The question is which share of S replaced by Se brings the formation energy of Na3SbS4 (I-43m) to −0.7430 eV/atom within 0.0020 eV/atom. It is answered by runs with PET-OMat-S in UPET 0.3.1. Results can be obtained at 0, 25, 50, 75 and 100 % only.

A first calculation at 100 % yields −0.7314 eV/atom. The first run used a setting at one end of the range. Its value was too high. Only settings on one side remain. The next run uses 50 %. It gives −0.7550 eV/atom. The linear estimate from the last two runs is about 75 %. The next run uses the nearest available setting, 75 %, and gives −0.7441 eV/atom. With −0.7441 eV/atom at 75 %, the target of −0.7430 eV/atom is met.